At what share of Pb replaced by Hf does PbO2 (rutile) reach a lattice parameter a of 4.8827 Å, within 0.0040 Å? I addressed this with a series of PBEsol calculations in the unnamed plane-wave code. Calculations can be carried out only at the following settings: 0, 25, 50, 75 and 100 %.

The initial calculation at 0 % resulted in 4.9989 Å.

Starting from an extreme setting gave a value that was too high. With every remaining setting on one side, 50 % was tried next, and the result was 4.8906 Å.

Since the change was in the right direction but too small, I pushed further, to 75 %, and found 4.8720 Å.

For the adjacent settings 50 % and 75 %, the results enclose 4.8827 Å but remain outside the tolerance. I found the closest agreement for 50 %, with 4.8906 Å. Linear interpolation between 50 % and 75 % suggests that the target corresponds to about 61 %.